**Looking among arsenic-doped crystals for one with a given substitution energy**

The question is which of 11 arsenic-doped crystals has a substitution energy of 0.59 eV, within 0.10 eV. The substitution energy is calculated for one candidate at a time with PBEsol in VASP 6.6.1.

The table below lists the change in volume per atom for each candidate, taken from earlier calculations.

| candidate | crystal structure | defect | change in volume (%) |
|---|---|---|---|
| GaAlP2 | P-4m2 | As-doped, cell of 32 atoms | 0.73 |
| Ti4AlGeC2 | P-6m2 | As-doped, cell of 32 atoms | -0.13 |
| HfSnTe2S2 | Imma | As-doped, cell of 24 atoms | -2.25 |
| Zr2SN2 | P6_3/mmc | As-doped, cell of 30 atoms | 1.06 |
| PtTeSe | P3m1 | As-doped, cell of 27 atoms | -0.66 |
| NaLuS2 | R-3m | As-doped, cell of 28 atoms | 1.12 |
| CoNi3Si2 | Pmc2_1 | As-doped, cell of 24 atoms | 1.31 |
| NiSi3P4 | Fmm2 | As-doped, +0.75% biaxial strain in the (110) plane, cell of 32 atoms | 0.35 |
| Si5Ge | P2/m | As-doped, cell of 24 atoms | -0.30 |
| Si4Ge | R-3m | As-doped, cell of 30 atoms | -0.37 |
| Si3Ge2Sn | P3m1 | As-doped, cell of 36 atoms | 0.42 |

Earlier results for arsenic-doped crystals show that those with a larger change in volume per atom mostly have a higher substitution energy, which helps guide the choice of the next candidate.

The search begins with As-doped PtTeSe, for which the substitution energy is 0.13 eV. That is too low, so the next candidate should have a change in volume per atom that is larger: As-doped Si5Ge, with -0.30 %. It gives 0.36 eV. Drawing a straight line through the two most recent results suggests a change in volume per atom near 0.06 %, so the next candidate is As-doped Ti4AlGeC2, with -0.13 %, which yields -0.19 eV. This is a step away from the target for As-doped Ti4AlGeC2, which the rule of thumb did not predict, so the change in volume per atom is not the whole story. The search continues with the remaining candidates. As the result lies below the target, the search continues with As-doped Si3Ge2Sn, where the change in volume per atom is larger at 0.42 %, and obtains 0.53 eV. This crystal fits the requirement, so no further candidates need to be checked.